Adjustment of biaxial strain in the (001) plane to reach the required density of ZrTiPb2O6 (I4/m)

At which biaxial strain in the (001) plane does the density of ZrTiPb2O6 (I4/m) come to 7.829 g/cm³, within 0.020 g/cm³? Calculations with MACE-MPA-0 in MACE 0.3.16 answer this. The accessible settings are limited to -1.5, 0, +1.5 and +3 %.

A first calculation at −1.5 % returns 8.097 g/cm³. Status: too high. Because stretching a crystal usually lowers its density, the search moves to +1.5 %, which yields 7.817 g/cm³. This satisfies the tolerance, so no further runs are needed. Total: two runs.